The question for WMoTe2S2 (single layer) is at which biaxial strain in its plane its band gap reaches 1.257 eV, within 0.030 eV. We answer it with PBEsol calculations in GPAW 26.7.0. We can run the calculation at 0, +1.2, +2.4 and +4.8 %, but not at settings between these values.

Our first calculation was done at 0 %. It gives 1.377 eV. The first run already used the setting at the end of the range, and its value came out too high. Only settings on one side remain, so the next run used +2.4 %, which gave 1.159 eV. Taking a straight line through the last two runs, we expect the target near +1.3 %. The run at +1.2 %, the nearest setting available, gives 1.274 eV. That meets the target of 1.257 eV within the tolerance, which ends the search after three runs.